This section finds, by LDA calculations in SIESTA, the biaxial strain in the (0001) plane at which the strain normal to the plane of Ga2TeSe (R3m) comes within 0.200 % of 0.977 %. Calculations are available only at -2, -1, +1 and +2 %.

The first run, at -2 %, gives 1.668 %. It is known that a crystal that is stretched in a plane usually gets thinner across it. As the value so far is too high, the search continued with +1 %. The result was -0.919 %. A straight line through the last two results puts the target near -1.2 %. At -1 %, the nearest setting available, the value is 0.851 %. This satisfies the tolerance for the target value 0.977 %, and the search ends after three runs.